Adjusting biaxial strain in the (001) plane to reach a target in-plane stress in CeYCo4Si4 (C2/m)

The aim of this series is to determine at which biaxial strain in the (001) plane the in-plane stress of CeYCo4Si4 (C2/m) reaches -2.5 GPa, within 0.5 GPa. Calculations with PET-OMat-S in UPET are used to answer this. Runs are possible at -2, -1, +1 and +2 % and at no other settings.

The initial run was made at +2 % and produced 4.9 GPa. It is established that more stretching needs more tensile stress. Given that the value so far is too high, the next setting to examine is -1 %, and its result is -2.8 GPa. With -2.8 GPa at -1 %, the target has been met, after two runs. If the runs are interpolated, -2.5 GPa exactly is expected at approximately -0.88 %.